Tuning the lattice parameter a of Ca2LiOsO6 (Fm-3m) by pressure

Ca2LiOsO6 (Fm-3m): vary pressure until the lattice parameter a is 7.657 Å (tolerance 0.010 Å). Calculated with PBE using VASP. Runs are available only at 0, 3, 6 and 12 GPa.

At 0 GPa: 7.732 Å. The result is too high, and pressure usually shortens the lattice parameters. That points to 6 GPa, which was run next and gives 7.601 Å.

A line through the last two results gives about 3.4 GPa. Nearest setting is 3 GPa, result 7.662 Å. The result is close enough to 7.657 Å. Search ends.

Run list, in order of execution:

| pressure (GPa) | a (Å) |
|---|---|
| 0 | 7.732 |
| 6 | 7.601 |
| 3 | 7.662 |